## Finding the share of Rh replaced by Ag that gives Rh (fcc) a chosen volume per atom

For Rh (fcc), which share of Rh replaced by Ag gives a volume per atom of 14.33 Å³? Within 0.20 Å³ is close enough. Calculations with PBEsol in GPAW 26.7.0 will tell. The available settings are 0, 25, 50, 75 and 100 %. No others can be run.

At 0 %, the starting point, the value is 13.62 Å³. Starting at an extreme setting gave a value that was too low. Only one direction is now open. The next run uses 25 % and returns 14.34 Å³. This is within the tolerance, so the search ends.